### MgCdSe2 (I-42d) with the thickness of a film with (110) faces varied to match a required band gap

For MgCdSe2 (I-42d), the question was which thickness of a film with (110) faces would bring the band gap to 2.026 eV, within 0.030 eV. Runs with PBEsol in VASP were made to settle it. Runs could be carried out only at 4.2, 8.5, 12.7 and 17 Å, so the search was restricted to these settings.

Starting at 17 Å, we found 1.774 eV. With the first run at the end of the available range and its result too low, every remaining candidate lay on one side. We took 12.7 Å next and obtained 1.868 eV. Moving the right way but not far enough, we took a further step to 8.5 Å. It gave 2.032 eV. With the result inside the tolerance around the target of 2.026 eV, the search finished after three runs.